At which biaxial strain in the (0001) plane does the Fermi velocity of MoP (NiAs type) come to 5.976 ×10⁵ m/s, within 0.006 ×10⁵ m/s? We answer this with PBEsol calculations in FLEUR. Runs are available at 0, +1, +2 and +3 % and at no other setting.

A first calculation at 0 % gives 5.994 ×10⁵ m/s.

The opening run at the edge of the range returns a value above the target. That leaves settings on one side only, and +2 % comes next, with a result of 5.959 ×10⁵ m/s.

The last two runs define a straight line that hits the target at about +1.0 %. We calculate at the nearest available setting, +1 %, which gives 5.987 ×10⁵ m/s.

Between +1 % and +2 %, two adjacent settings, the result passes through 5.976 ×10⁵ m/s. Neither setting comes within the tolerance, and the search ends here. +1 % lies closest with 5.987 ×10⁵ m/s. A straight line through both results meets the target at about +1.4 %.